We searched 11 films with (110) faces for a maximum atomic spin moment of 0.65 μB within 0.10 μB, running PBEsol in GPAW 26.7.0 on one candidate at a time.

The table below lists the mean nearest-neighbour distance of each candidate from earlier calculations.

```
candidate,crystal structure,film,mean nearest-neighbour distance (Å)
MnAl(110),P4/mmm,3.9 Å,2.57
FeNi2Pt(110),Pmmm,4.2 Å,2.45
Ta2Fe(110),–,"14 Å, Fe at the surface",2.60
Ni(110),fcc,11.0 Å,2.40
Al2CoAg(110),P4mm,4.5 Å,2.45
CoAg(110),P4/nmm,7.7 Å,2.46
MnTe(110),rock salt,9.9 Å,2.72
MnNi2Sb(110),Heusler,6.3 Å,2.52
Fe2NiPt(110),Pmmm,6.4 Å,2.49
CoSi(110),CsCl type,11.7 Å,2.34
Co2NiGe(110),Heusler,5.9 Å,2.39
```

Among films with (110) faces, earlier results had shown that the maximum atomic spin moment was mostly larger where the mean nearest-neighbour distance was larger. We used this to pick candidates.

For the first candidate, Ni(110), the maximum atomic spin moment came out as 0.78 μB. Since the result was too high, we chose Co2NiGe(110), with a smaller mean nearest-neighbour distance of 2.39 Å. It gave 1.05 μB. The result for Co2NiGe(110) moved away from the target, against the rule of thumb, so the mean nearest-neighbour distance was not all that counted. The search went on. To bring the value down, we picked CoSi(110), with a smaller mean nearest-neighbour distance of 2.34 Å, and obtained 0.59 μB. It met the target of 0.65 μB, so no further crystals were examined.